One at a time, 14 crystals of two elements are examined with LDA in CP2K to find a crystal whose band gap comes to 1.570 eV, within 0.090 eV. The atomic positions and cell shapes come from a prior relaxation at the r2SCAN level.

The candidates are listed below together with their mean atomic mass, which is known beforehand.

| candidate | structure | mean atomic mass (u) |
|---|---|---|
| MgZr3 | I4/mmm | 74 |
| CaAg | Cmcm | 74 |
| LaNi5 | P6/mmm | 72 |
| CdS | P3m1 | 72 |
| AlF3 | R-3c | 21 |
| GeO2 | rutile | 35 |
| SiC | P3m1 | 20 |
| ZrAl3 | I4/mmm | 43 |
| GaN | wurtzite | 42 |
| GeC | P3m1 | 42 |
| Na9Pb4 | Cmcm | 80 |
| Zr3Bi | P6_3/mmc | 121 |
| In2O3 | Pbcn | 56 |
| Si3Sn | P2/m | 51 |

Among crystals of two elements, previous calculations indicate that a higher mean atomic mass usually goes with a smaller band gap. This trend informs which candidate to examine next. The first candidate is Na9Pb4, whose band gap comes out as 0.000 eV. Since the value is too low, the next candidate should have a lower mean atomic mass. In2O3, with 56 u, gives 0.788 eV. A linear estimate from the last two results gives a mean atomic mass of about 32 u. GeO2 is nearest among those left. Its mean atomic mass is 35 u, and it gives 1.532 eV. This crystal is therefore the one sought, and the search ends here.